# Crystals that contain tantalum: identification of a crystal with a specified volume per atom

Which of 12 crystals that contain tantalum has a volume per atom of 13.3 Å³, within 0.5 Å³? The volume per atom is calculated with PBE in CP2K 2026.2, one candidate at a time.

The candidates are listed with their known mean atomic masses:

```
candidate	mean atomic mass (u)
HfTaWC3 (P3m1)	96.55
Li2TaPO6 (P4/m)	32.18
TaAl (P4/mmm)	103.97
TaMo2B6 (R-3m)	48.63
TaRh6W (P4/mmm)	122.78
Sr2TaInO6 (C2/m)	56.70
Li2TaNbSe6 (R-3)	76.16
Y3TaO7 (Cmcm)	50.88
TaNbTe5 (Pm)	130.27
Ta2Nb2WP5 (R-3m)	88.64
TaNb3P4 (C2/m)	72.95
HfTa2NbN4 (P-6m2)	86.17
```

For crystals that contain tantalum, a higher mean atomic mass has mostly been found together with a larger volume per atom in earlier results. The next candidate was selected on this basis. For TaMo2B6, taken first, the volume per atom is found to be 9.0 Å³. Below target, hence a candidate with a higher mean atomic mass: TaNb3P4 (mean atomic mass 72.95 u) gives 16.4 Å³. A straight line through the last two results puts the target at a mean atomic mass of about 62.76 u. Of those left, Sr2TaInO6 comes nearest (56.70 u) and gives 13.9 Å³. The target corresponds, by a straight line through the two latest results, to a mean atomic mass of about 52.80 u. Y3TaO7 is closest at 50.88 u. It gives 13.4 Å³. This crystal is the one sought, and the search ends here.